The task is to find which of 10 films that contain bismuth has a work function of 4.13 eV, to within 0.02 eV. The work function is calculated for one candidate at a time with PBEsol in GPAW 26.7.0. Previous calculations provide the mean nearest-neighbour distance for each candidate, as follows.

```
candidate        crystal structure                     film  mean nearest-neighbour distance (Å)
NiBi(10-10)              NiAs type                    3.6 Å                                2.608
Sr4BiSb(100)                  I4mm                   10.0 Å                                3.321
ScBi(001)                rock salt                   11.9 Å                                2.933
LuBi(001)                rock salt                   12.3 Å                                3.033
Na3Li2Bi5(110)                   –  12 Å, Li at the surface                                3.243
YInBiTe3(10-10)                  –    8 Å, Y at the surface                                2.971
CdPbBi2(001)                     –  13 Å, Cd at the surface                                3.025
Ni2BiAs(11-20)               P-6m2                    7.6 Å                                2.415
In2BiSb(010)                P2_1/m                    9.7 Å                                3.004
GaCu2Bi(11-20)               P-6m2                    8.1 Å                                2.544
```

For films that contain bismuth, previous results indicate that the work function is mostly smaller where the mean nearest-neighbour distance is larger. The choice of the next candidate follows this trend. We began with GaCu2Bi(11-20), which gives 4.52 eV. Being too high, this points towards a larger mean nearest-neighbour distance. The candidate NiBi(10-10), with a mean nearest-neighbour distance of 2.608 Å, gives 4.59 eV. NiBi(10-10) departs from the rule of thumb, its result lying further from the target, so the mean nearest-neighbour distance alone is an imperfect guide. Since the value is too high, the search moves to a larger mean nearest-neighbour distance and takes YInBiTe3(10-10) (2.971 Å), which yields 4.93 eV. Contrary to the rule of thumb, YInBiTe3(10-10) took the value further from the target, which shows that more than the mean nearest-neighbour distance is involved. Since the value is too high, the search moves to a larger mean nearest-neighbour distance and takes Sr4BiSb(100) (3.321 Å), which yields 2.45 eV. The straight line through the two latest results meets the target at a mean nearest-neighbour distance of about 3.084 Å. Among the remaining crystals LuBi(001), with 3.033 Å, is closest, and its result is 4.13 eV. That identifies the crystal sought. The search is complete after five runs.